In this part we want to find the biaxial strain in the (001) plane at which the volume per atom of AlIn5P6 (Pm) reaches 24.4 Å³, within 0.1 Å³. To answer this we ran calculations with PET-MAD-S 1.6+D3(BJ) in UPET. The runs were limited to -2, -1, 0, +1 and +2 %, so no other settings were available to us.

At +1 %, the result is 24.8 Å³. Our current value is too high. From physics we expect that stretching a crystal usually gives it more volume. Following that, we chose −1 %, and it gave 24.1 Å³.

The linear estimate from the last two runs is about −0.1 %. We used 0 %, the nearest available setting, which gives 24.4 Å³. That is within the tolerance, so the search stops here.